The formation energy of crystals that contain potassium: selecting a candidate with a desired value

Which of 8 crystals that contain potassium has a formation energy of −0.837 eV/atom, to within 0.070 eV/atom? To answer this, the formation energy is calculated with SevenNet-0 in SevenNet 0.13.0 for one candidate at a time.

For each candidate, the mean nearest-neighbour distance has been determined in earlier calculations. These values are collected below.

| candidate | structure | mean nearest-neighbour distance (Å) |
|---|---|---|
| KAg2AsO4 | I-42m | 2.0492 |
| K2Au2I3Br3 | Fmm2 | 2.7767 |
| KScTi2O6 | Pmm2 | 1.9644 |
| KZnF3 | cubic perovskite | 2.2337 |
| KLiF2 | P4/mmm | 2.4743 |
| K2Si2Ge2O7 | P-3m1 | 1.8843 |
| K3Bi | Fm-3m | 3.7871 |
| KYCu2O4 | Amm2 | 2.0086 |

The choice is guided by a trend in earlier results for crystals that contain potassium: those with a larger mean nearest-neighbour distance mostly show a higher formation energy.

For K3Bi, the first candidate, the calculation yields −0.348 eV/atom. This result is too high, so a crystal with a smaller mean nearest-neighbour distance is taken next: K2Au2I3Br3, with a mean nearest-neighbour distance of 2.7767 Å. It gives −0.860 eV/atom. The result matches the target of −0.837 eV/atom, so this crystal is the one sought.